Finding the share of S replaced by Te that gives SnS2 (P4_2/nmc) a chosen lattice parameter c

The share of S replaced by Te is adjusted until the lattice parameter c of SnS2 (P4_2/nmc) lies within 0.0400 Å of 11.0018 Å. Each run uses rVV10 as implemented in the unnamed plane-wave code. Each calculation must use one of the settings 0, 12.5, 50 and 75 %. Settings outside this list are not available.

At 0 %, the result is 10.7685 Å. The first run was made at an extreme setting. Its result was too low. This left only the settings on one side as candidates. The next choice was 50 %, which gave 11.2208 Å. A linear estimate from the last two results points to about 26 %. The run at 12.5 %, the closest available setting, gives 11.0275 Å. With this result, the target of 11.0018 Å is met within the tolerance. The search is complete.